Goal: find the pressure at which the band gap of SrSn2PbO6 (P-6m2) is 2.456 eV, give or take 0.007 eV. The calculations are done with PBEsol in CP2K 2026.2. The available settings are 0, 1.5, 3 and 6 GPa, and no others can be run.

Starting at 0 GPa, we get 2.376 eV. With the first run at one end of the range and its value too low, the remaining choices all lie on one side. Running 1.5 GPa gives 2.417 eV.

A straight line through the last two runs reaches the target at about 2.9 GPa. The nearest available setting is 3 GPa, which gives 2.454 eV. With that, the result is inside the tolerance and no further runs are needed.

The table below collects every run from this page, in the order they were made.

```
pressure (GPa),band gap (eV)
0,2.376
1.5,2.417
3,2.454
```